### Tuning the strain normal to the plane of NbMoO4 (C2/m) by biaxial strain in the (010) plane

Goal: a strain normal to the plane of 0.292 % for NbMoO4 (C2/m), within 0.030 %, set by biaxial strain in the (010) plane. All runs are PBEsol calculations in Quantum ESPRESSO. The answer must come from runs at -2.4, -1.2, +1.2 and +2.4 %, since these are the only settings that can be computed.

At −1.2 %, the result is 0.163 %. A crystal that is stretched in a plane usually gets thinner across it. As the value is too low, −2.4 % is the next setting to try. It gives 0.312 %. That meets the target within the tolerance. The search stops here after two runs.